# A search among crystals of space group P-3m1 for a given refractive index

Among 11 crystals of space group P-3m1, one with a refractive index of 2.17, within 0.06, is sought. Calculations with PBE in Quantum ESPRESSO 7.5 are run one candidate at a time.

The table below shows the band gap for each candidate. The values come from earlier calculations.

```
candidate	band gap (eV)
ScAlInN3	1.017
Rb2SnF6	5.220
CsLiI2	3.513
CaMg2As2	1.255
Mg2ZnO3	2.962
Rb2GeF6	5.779
CsCu3S2	1.690
CsNaI2	3.543
CsKI2	3.773
Cs2HfF6	7.244
Ba2NF	1.582
```

We choose candidates using a trend in earlier results for crystals of space group P-3m1. In these, the refractive index is mostly lower when the band gap is larger.

First, CaMg2As2 is calculated. The result is 3.02. This is too high, so the next candidate has a larger band gap: CsKI2, with 3.773 eV. It gives 1.67. A straight line through the last two points suggests a band gap of about 2.840 eV. The candidate left that comes nearest is Mg2ZnO3, with 2.962 eV. It gives 1.96. A linear estimate from the last two results gives a band gap of about 2.375 eV. The closest remaining candidate is CsCu3S2, at 1.690 eV. It gives 2.21. This is the crystal we were looking for. No more candidates are needed.